This example searches 12 crystals that contain zinc for a Debye temperature of 196 K, within 9 K. Using CP2K 2026.2 with PBE, we calculate the candidates one by one. The following table lists the candidates together with their mean atomic mass, which is already known.

| candidate | structure | mean atomic mass (u) |
|---|---|---|
| Zn2SeS | P-4m2 | 60.4 |
| MnZnSO | P3m1 | 42.1 |
| Zn2GePbO6 | R3 | 50.7 |
| YZn | CsCl type | 77.1 |
| ZnSnTeSe | R3m | 97.7 |
| ZnPb | CsCl type | 136.3 |
| ZnF2 | rutile | 34.5 |
| VZn3 | Cu3Au type | 61.8 |
| ZnCdHgS3 | P3m1 | 79.1 |
| ZrZn3 | Fm-3m | 71.8 |
| ZrZn2In | P4/mmm | 84.2 |
| ZnGaInTe4 | I-4 | 108.6 |

For crystals that contain zinc, a higher mean atomic mass has mostly gone together with a lower Debye temperature in earlier results. We use this to decide which candidate to try.

The first candidate is MnZnSO, with a Debye temperature of 335 K.

This is too high, so a crystal with a higher mean atomic mass comes next: ZnCdHgS3, with 79.1 u. It gives 221 K.

A linear estimate from the two most recent results suggests a mean atomic mass of roughly 87.2 u. The closest candidate left is ZrZn2In, at 84.2 u, which yields 341 K.

Contrary to the rule of thumb, ZrZn2In takes us further from the target. This shows that the mean atomic mass is not the only thing that matters, and we go on. With the result too high, the search turns to a higher mean atomic mass. ZnPb, with 136.3 u, gives 61 K.

Joining the last two results with a straight line points to a mean atomic mass near 111.2 u. The closest remaining candidate is ZnGaInTe4, at 108.6 u, which yields 180 K.

A straight line through the last two results puts the target at a mean atomic mass of about 104.9 u. Of the remaining candidates, ZnSnTeSe comes nearest, with 97.7 u, and gives 195 K.

This matches the target within the tolerance, so this crystal is the one we were looking for.